### Search among crystals of space group Pna2_1 for a target band gap

The search concerns 8 crystals of space group Pna2_1, of which one with a band gap of 3.245 eV (within 0.100 eV) is wanted. Each band gap is calculated separately with PBE in the unnamed code. Earlier calculations give the following values of the mean nearest-neighbour distance for the candidates.

| candidate | mean nearest-neighbour distance (Å) |
|---|---|
| MgGeAs2 | 2.50 |
| MgGeSb2 | 2.71 |
| ZnSiN2 | 1.83 |
| InCuO2 | 1.89 |
| ZnGeN2 | 1.92 |
| SiO2 | 1.62 |
| MgGeN2 | 1.93 |
| MgGeP2 | 2.39 |

Among crystals of space group Pna2_1, a smaller band gap is mostly seen where the mean nearest-neighbour distance is larger, according to earlier results. This guides the selection.

MgGeAs2 is calculated first and yields 0.642 eV. Too low a value is obtained, so the search moves to a smaller mean nearest-neighbour distance. For MgGeN2, with 1.93 Å, the result is 2.613 eV. The last two results, joined by a straight line, suggest a mean nearest-neighbour distance of about 1.75 Å. Among those left, ZnSiN2 (1.83 Å) is closest, and it gives 3.202 eV. The crystal sought is thus found after three runs.